Using PBEsol in VASP, we look for the pressure at which RbLiTa2O6 (R32) has a density of 7.656 g/cm³, give or take 0.050 g/cm³. Runs are limited to 0, 5, 10 and 20 GPa, and no other setting can be chosen.

At 0 GPa, the first calculation gives 7.364 g/cm³.

The next run uses 5 GPa. It was chosen because the value so far is too low and because pressure raises the density. The result is 7.649 g/cm³. With that, the target is reached within the tolerance and the workflow stops.